Here the question is which of 13 crystals of three elements reaches an effective hole mass of 0.295 mₑ, within 0.070 mₑ. We answer it by calculating one candidate after another with r2SCAN in VASP. Before these calculations, the crystal structures had been relaxed with PBE.

Earlier calculations give the minimum direct gap of each candidate, as the table below lists.

```
candidate         minimum direct gap (eV)
LuYO3 (P3m1)                         4.93
TiSiO4 (Pnc2)                        3.07
Pb6Te5O (C2/m)                       0.93
TiWO5 (Pmc2_1)                       2.64
TaInO4 (P2/c)                        4.24
PbZrO3 (Amm2)                        3.34
Ba2I2O (Cmmm)                        3.09
AlIn3P4 (P-43m)                      1.54
AlIn3As4 (P-43m)                     0.47
LaH3O3 (P6_3/m)                      4.17
Al6GaAs7 (R3m)                       1.64
ZrSi5N8 (R-3m)                       2.11
Ag3I2Br (P-3m1)                      1.53
```

Among crystals of three elements, a larger minimum direct gap mostly goes with a larger effective hole mass, as earlier results show. The search uses this to pick candidates.

The search starts with LaH3O3, whose effective hole mass comes out at 1.106 mₑ.

That is too high, so the next candidate has a smaller minimum direct gap: Ba2I2O, at 3.09 eV. It gives 0.652 mₑ.

A linear estimate calls for a minimum direct gap of about 2.24 eV. The nearest candidate still untried is ZrSi5N8, at 2.11 eV, and its result is 0.645 mₑ.

Since the value is too high, the search moves to Al6GaAs7, whose minimum direct gap is smaller at 1.64 eV. Its result is 0.256 mₑ.

This matches the target of 0.295 mₑ, and the search stops after four runs.